**Which of the films that contain indium has the wanted ionisation energy**

Problem: which of 14 films that contain indium has an ionisation energy of 5.99 eV, within 0.05 eV? I calculate the ionisation energy with HSE06@PBE in GPAW, one candidate at a time. I did not relax the structures again, as this had been done beforehand with PBEsol.

I start from the band gaps found in earlier calculations, listed here for each candidate.

| candidate | crystal structure | film | band gap (eV) |
|---|---|---|---|
| GaInS2(100) | Pmn2_1 | 3.8 Å | 1.9 |
| InBiS3(010) | P2_1/m | 3.9 Å | 3.0 |
| Ga2In2SbAsP2(11-20) | – | 8 Å, Sb at the surface | 1.9 |
| In5Bi2Sb3(110) | – | 12 Å, Bi at the surface | 1.0 |
| In3AsP2(11-20) | P3m1 | 6.3 Å | 1.1 |
| AlInAsP(11-20) | R3m | 12.2 Å | 1.6 |
| AlGaInP3(11-20) | P3m1 | 4.0 Å | 2.7 |
| Ga4InN5(10-10) | – | 14 Å, In at the surface | 1.6 |
| Ga2InN3(110) | Cmc2_1 | 9.9 Å | 2.1 |
| Ta3In3Se4O8(001) | – | 8 Å, Se at the surface | 1.2 |
| InHO2(100) | Pmn2_1 | 9.9 Å | 3.4 |
| Ga2InAs2P(100) | I-4m2 | 8.1 Å | 1.5 |
| AlGaIn3P5(010) | Cm | 4.0 Å | 2.5 |
| Li2In2S3O(11-20) | – | 8 Å, O at the surface | 3.4 |

In earlier results for films that contain indium, the ionisation energy is mostly higher when the band gap is larger. This tells me which candidate to try.

I start with Li2In2S3O(11-20), whose ionisation energy comes out as 6.50 eV.

The value is too high, so the next candidate is InBiS3(010), with a smaller band gap of 3.0 eV. It yields 6.47 eV.

Too high. I move to a smaller band gap and choose AlGaIn3P5(010) (2.5 eV), which gives 5.98 eV.

The result for AlGaIn3P5(010), 5.98 eV, reaches the target of 5.99 eV after three runs in total.